At what share of Se replaced by Te does the formation energy of GeSn2Se6 (single layer) reach -0.1746 eV/atom, within 0.0100 eV/atom? We answer this with PBE calculations in GPAW. The settings open to us are limited to 0, 33.3, 50, 83.3 and 100 %.

Starting at 0 %, we obtain -0.2615 eV/atom. The opening run used the end setting and fell short. Only one side of the range is left to try, so the next run uses 33.3 %, giving -0.1687 eV/atom. That falls within the tolerance, which ends the search after two runs. An interpolation puts exactly -0.1746 eV/atom at about 31.2 %.